Our target is a volume per atom of 14.10 Å³ for Sr2ZrHfO6 (P4/mcc), with a tolerance of 0.03 Å³. The quantity to vary is the biaxial strain in the (001) plane. Calculations are done with SevenNet-l3i5 in SevenNet. The calculations are limited to the settings -0.75, 0, +0.75 and +1.5 %.

A first calculation at 0 % yields 14.16 Å³. Physics helps here: stretching a crystal usually gives it more volume. The current value is too high. So we move to -0.75 %. Its result is 14.00 Å³. The settings -0.75 % and 0 % are neighbours. The target 14.10 Å³ lies between their results. Neither result is within the tolerance, however. The closer of the two is 0 %, with 14.16 Å³. A straight line between the two results reaches the target at about -0.28 %.